Among 13 crystals that contain silicon, the one with a band gap of 2.075 eV, within 0.200 eV, is sought. The band gap is calculated with PBEsol in ABINIT 10.8.3 for one candidate at a time. Values of mean nearest-neighbour distance from earlier calculations are given for each candidate in the following table.

\begin{tabular}{lrr}
\hline
candidate & structure & mean nearest-neighbour distance (Å) \\
\hline
TiNbSi4 & I4/mmm & 2.5610 \\
CaSi2 & fluorite & 2.8149 \\
Mg4HfSiO8 & F-43m & 1.8677 \\
TaSiC2 & R3m & 1.9553 \\
SrAlSi & P-6m2 & 2.7561 \\
ZrMoSi3Ge & Amm2 & 2.6899 \\
Zr3SiO8 & R-3m & 1.8947 \\
Cs2PtSi2 & P-3m1 & 2.7503 \\
Si3SnC2 & P321 & 1.9112 \\
SiO2 & P4\_12\_12 & 1.6159 \\
HfWSi & P3m1 & 2.5460 \\
ZrSiO4 & P-4m2 & 1.8818 \\
SiSnS4 & I-4 & 2.1788 \\
\hline
\end{tabular}

Earlier results for crystals that contain silicon show that those with a larger mean nearest-neighbour distance mostly have a smaller band gap. This is used to guide the choice of candidates. A first calculation is made for HfWSi, yielding 0.000 eV. This result is below the target, so a crystal with a smaller mean nearest-neighbour distance is taken next: SiSnS4, whose mean nearest-neighbour distance is 2.1788 Å. It gives 2.094 eV. The search ends here, since this crystal reaches the target of 2.075 eV within the tolerance after two runs.